This study seeks the strain along [001] under uniaxial stress that brings the mean nearest-neighbour distance of CaSiO3 (cubic perovskite) to 1.925 Å, within 0.001 Å, by means of PBEsol calculations with VASP 6.6.1. The set of settings at which runs were possible comprises -4.5, -3, -1.5 and 0 % and no others.

A first calculation is made at 0 %, giving 1.935 Å.

The current value is too high. As stretching a crystal usually moves its atoms apart, the appropriate next setting is -3 %, for which the calculation returned 1.916 Å.

The straight line through the preceding two runs meets the target at roughly -1.6 %. At the nearest available setting, -1.5 %, the result is 1.925 Å.

With this result inside the tolerance, the search is complete after three runs in total.